**Search among crystals that contain zinc for a wanted mean nearest-neighbour distance**

The aim is to identify, among 11 crystals that contain zinc, one with a mean nearest-neighbour distance of 2.446 Å (within 0.030 Å), calculating candidates one after another with PBE in VASP. The mean atomic mass is already known for every candidate and is listed below.

| candidate | structure | mean atomic mass (u) |
|---|---|---|
| ZnGeAs2 | R3m | 72 |
| ZnHg3Se2S2 | I4/mmm | 111 |
| Zn2SnPb | Pm | 114 |
| ZnSn2PbO4 | I4mm | 72 |
| ZnCdHg2SeS3 | Pmm2 | 94 |
| LaZn2 | cubic Laves | 90 |
| ZnBe3Te3S | R3m | 63 |
| Mg2ZnN2 | P-3m1 | 28 |
| Zn3Te2S | P-3m1 | 81 |
| Zn2AuPd | Heusler | 109 |
| Zn3SnO4 | P3m1 | 47 |

Earlier results for crystals that contain zinc show that those with a higher mean atomic mass mostly have a larger mean nearest-neighbour distance. This trend guided the choice of candidates.

The first candidate is Mg2ZnN2, with a calculated mean nearest-neighbour distance of 2.139 Å. Since the value is below the target, the next choice is ZnBe3Te3S, whose mean atomic mass is higher at 63 u. The result is 2.322 Å. Joining the last two results by a straight line gives an estimated mean atomic mass of about 87 u, and LaZn2, with 90 u, is the closest candidate left. Its result is 2.992 Å. The value lies above the target. The search therefore moves to ZnGeAs2, whose mean atomic mass of 72 u is lower, and obtains 2.459 Å. Because this result lies within the tolerance, this crystal is the one sought, identified after four runs.